For SnSeS (P2/m), we searched for the strain along [001] under uniaxial stress yielding a band gap of 0.62 eV within 0.01 eV, with each run calculated at the PBE+D3 level in CP2K. Runs can be carried out only at 0, +1, +2 and +3 %, with no intermediate settings.

A first calculation at +2 % gives a value of 0.55 eV. The result lies below the target. Because the direction of change is not yet known, a second run at 0 % was performed, which gives 0.68 eV.

The linear estimate based on the last two runs is about +0.9 %, and the closest setting that can be used, +1 %, gives 0.62 eV. The value is within the tolerance, which ends the search.

For completeness, every run discussed in this section is collected in the following table in chronological order.

| strain (%) | band gap (eV) |
|---|---|
| 2 | 0.55 |
| 0 | 0.68 |
| 1 | 0.62 |